The target is a uniaxial stress of 0.9 GPa ± 0.1 GPa for InAs (wurtzite). The strain along [1-100] under uniaxial stress is varied and each setting is evaluated with GFN1-xTB in tblite 0.8.0. Calculations are available only at the following settings: -2, -1, +1 and +2 %.

The search starts at −2 %, giving −0.9 GPa.

The current value is too low. Since more stretching needs more tensile stress, the next run uses +1 % and gives 0.5 GPa.

A linear fit to the two most recent results places the target near +1.9 %. At +2 %, the nearest setting available, the result is 0.9 GPa.

With 0.9 GPa at +2 %, the search ends after three runs.

The runs, in chronological order, are summarized in the following table.

| strain (%) | uniaxial stress (GPa) |
|---|---|
| −2 | −0.9 |
| 1 | 0.5 |
| 2 | 0.9 |